# The basal-plane product of resistivity and mean free path across crystals of space group I-4m2: a search for a set value

Among 11 crystals of space group I-4m2, one with a basal-plane product of resistivity and mean free path of 7.0 ×10⁻¹⁶ Ω m² to within 0.4 ×10⁻¹⁶ Ω m² is sought. Candidates are calculated one after another, using PBEsol in VASP. Earlier calculations give the following values of Fermi velocity for the candidates.

```
candidate  mean Fermi velocity (×10⁵ m/s)
CoNiPt2                               2.9
CoNiCuMo                              2.9
NiPtGe                                8.5
Ni2PdPt                               2.5
CoNi2Pd                               2.7
CoCuPt2                               2.6
AlCuPt2                               6.6
TiAlAgRu                              3.4
FeCoPt2                               3.0
InCuAg2                              12.2
AlCu2Pt                               7.9
```

The selection relies on a trend seen in earlier results for crystals of space group I-4m2: a higher Fermi velocity mostly accompanies a larger basal-plane product of resistivity and mean free path.

The search begins with CoNi2Pd, which gives 5.7 ×10⁻¹⁶ Ω m². As the result lies below the target, TiAlAgRu is chosen next for its higher Fermi velocity of 3.4 ×10⁵ m/s. It yields 9.7 ×10⁻¹⁶ Ω m². With the value too high, the next choice is CoNiPt2, whose Fermi velocity of 2.9 ×10⁵ m/s is lower. The calculation gives 6.8 ×10⁻¹⁶ Ω m². The result agrees with the target of 7.0 ×10⁻¹⁶ Ω m² within the tolerance, and this crystal is therefore the one that was sought.